The question is which of 14 films with (110) faces has an ionisation energy of 6.441 eV to within 0.060 eV. The ionisation energy is obtained candidate by candidate from WC calculations in GPAW. All structures had been relaxed with PBEsol before the properties were calculated with a different method. The following table gives the band gap of every candidate, as found in earlier calculations.

```
candidate       crystal structure                     film  band gap (eV)
Hg2SeS(110)                     –    9 Å, S at the surface          0.579
BN(110)               zinc blende                    7.6 Å          2.365
In2Tl3I5(110)                   –  15 Å, In at the surface          0.896
NaCl(110)               rock salt                    9.9 Å          4.305
B3AsP2(110)                     –  10 Å, As at the surface          0.432
Zr3Sn2O10(110)                  –   7 Å, Sn at the surface          2.615
Pb2SeS(110)                P4/mmm                   12.0 Å          0.923
Zr3Hf2O10(110)                  –   7 Å, Hf at the surface          3.323
K2Tl3I5(110)                    –   15 Å, K at the surface          1.721
HgSe(110)                       –   9 Å, Se at the surface          0.563
InP(110)              zinc blende                   14.5 Å          0.988
ZrO2(110)                       –   7 Å, Zr at the surface          3.050
Li2S(110)            antifluorite                   16.0 Å          3.379
TlI(110)                        –  15 Å, Tl at the surface          1.427
```

Among films with (110) faces, a larger band gap has mostly gone together with a higher ionisation energy in earlier results. This trend, which we apply only within films with (110) faces, guides our choice.

Beginning with Zr3Sn2O10(110), we find an ionisation energy of 6.871 eV. Since the result is above the target, we turn to a crystal with a smaller band gap, namely K2Tl3I5(110) (1.721 eV). It gives 4.877 eV. A linear estimate based on the last two results gives a band gap of about 2.422 eV, and BN(110), with 2.365 eV, is closest among the remaining candidates. Its result is 6.479 eV. We have therefore found the crystal in question and can stop here.